## Adjusting strain along [0001] under uniaxial stress to reach a specified band gap in MgBe2N2 (P-3m1)

At which strain along [0001] under uniaxial stress does the band gap of MgBe2N2 (P-3m1) reach 3.998 eV, within 0.008 eV? Calculations with PBEsol in FLEUR MaX-R8.1 are used to find it. The choice of setting is restricted to -1, -0.5, 0, +0.5 and +1 %.

A first calculation at −1 % yields 4.074 eV.

The value from the first run, taken at a range limit, exceeds the target. The search continues on the one open side with 0 %, which gives 3.998 eV.

This is within the tolerance, and the search ends after two runs.